Dependence of the mean nearest-neighbour distance of PdTe (NiAs type) on the pressure

This section determines the pressure that brings the mean nearest-neighbour distance of PdTe (NiAs type) to 2.7755 Å, to within 0.0010 Å, using PBEsol as implemented in Quantum ESPRESSO. Calculations are available only at the settings 0, 1, 2 and 3 GPa.

The search begins at 0 GPa, where the result is 2.7912 Å.

The value so far is too high. Since pressure usually brings the atoms closer together, the next run used 2 GPa, which gave 2.7761 Å. Since this value is within the tolerance of the target value, no further runs are needed.